**Matching a wanted cohesive energy among crystals of two elements**

This report tracks a search among 10 crystals of two elements for a cohesive energy of 3.6 eV/atom within 0.1 eV/atom, using PBEsol in VASP 6.6.1, one candidate per run. All calculations use structures relaxed with r2SCAN+D3(BJ).

The mean atomic mass of each candidate is already known:

```
candidate,structure,mean atomic mass (u)
InS,R3m,73.44
SiO2,CdI2 type,20.03
SiS2,Ibam,30.74
SiS2,P4_2/nmc,30.74
GeS2,P4_2/nmc,45.58
InSe,R3m,96.90
GeO2,CdI2 type,34.88
CS2,rutile,25.38
SiS2,CdI2 type,30.74
SO2,Aea2,21.35
```

Among crystals of two elements, a higher mean atomic mass has mostly gone with a lower cohesive energy in earlier results, and the choice follows this. The first calculation, for SiS2 (P4_2/nmc), gives 4.5 eV/atom. Above target. The next candidate, GeS2, has a higher mean atomic mass of 45.58 u and gives 3.9 eV/atom. The result is above the target, so the next candidate has a higher mean atomic mass. InS, at 73.44 u, gives 3.6 eV/atom. This crystal fits the target within tolerance, so the search stops here.